Screening films with (110) faces by surface energy

The question was which of 10 films with (110) faces reaches a surface energy of 0.197 J/m² within 0.030 J/m², and we answered it by calculating one candidate at a time with PET-OMat-S in UPET. From earlier calculations, the candidates have the following values of mean nearest-neighbour distance.

\begin{tabular}{lrrr}
\hline
candidate & crystal structure & film & mean nearest-neighbour distance (Å) \\
\hline
KCl(110) & CsCl type & 10.8 Å & 3.280 \\
YSb(110) & rock salt & 10.8 Å & 3.055 \\
Y2Si2O7(110) & C2/m & 5.4 Å & 1.746 \\
MnO(110) & rock salt & 6.3 Å & 2.114 \\
AlSb(110) & zinc blende & 6.5 Å & 2.687 \\
Ru2SiGe(110) & P4/mmm & 6.3 Å & 2.508 \\
Mg2SbN3(110) & Cmc2\_1 & 10.2 Å & 2.008 \\
Ni2AuSn(110) & Heusler & 6.5 Å & 2.634 \\
Li2GaAu(110) & F-43m & 8.7 Å & 2.634 \\
ZrVC2(110) & P4/mmm & 6.7 Å & 2.135 \\
\hline
\end{tabular}

Since films with (110) faces with a larger mean nearest-neighbour distance have mostly shown a lower surface energy in earlier results, the candidates are chosen with this in mind.

1. The search began with Li2GaAu(110), with a result of 0.756 J/m².
2. Too high, so a larger mean nearest-neighbour distance was needed next. KCl(110), with a mean nearest-neighbour distance of 3.280 Å, yields 0.181 J/m².

This is within the tolerance, so the crystal sought has been found after two runs.